The task is to pick from 12 films that contain germanium one whose ionisation energy is 6.056 eV, to within 0.100 eV. I run LDA calculations in SIESTA for one candidate after another. All structures were first relaxed with PBE, and I used them as they were.

For each candidate I already know the band gap from earlier calculations:

| candidate | crystal structure | film | band gap (eV) |
|---|---|---|---|
| AuGe2SbTe5(11-20) | P3m1 | 4.2 Å | 0.26 |
| ZnGeO3(11-20) | R-3 | 5.0 Å | 1.89 |
| HfGeO4(001) | I4_1/a | 7.9 Å | 3.36 |
| Ge4Se5S3(100) | C2 | 10.2 Å | 1.20 |
| Si2Ge2SnC(010) | Cm | 3.7 Å | 0.71 |
| Ga2Ge2O7(001) | C2/c | 13.9 Å | 2.49 |
| Si2GeSn(11-20) | R3m | 8.2 Å, H-capped | 1.11 |
| K2Au2GeSe4(010) | Fddd | 14.0 Å | 1.33 |
| Si3GeC2(100) | C2 | 10.2 Å | 0.20 |
| SiGe5(100) | I-4m2 | 4.0 Å, H-capped | 1.80 |
| GeSe2(110) | I-42d | 12.9 Å | 1.38 |
| Ge2SiN4(010) | P2_1/m | 6.1 Å | 1.26 |

Earlier results for films that contain germanium show that those with a larger band gap mostly have a higher ionisation energy. I use this to choose the next candidate.

My first choice is AuGe2SbTe5(11-20), which gives 4.516 eV. The value is too low, so the next candidate is GeSe2(110), with a larger band gap of 1.38 eV. It yields 6.091 eV. That matches the target of 6.056 eV within the tolerance, so I stop here.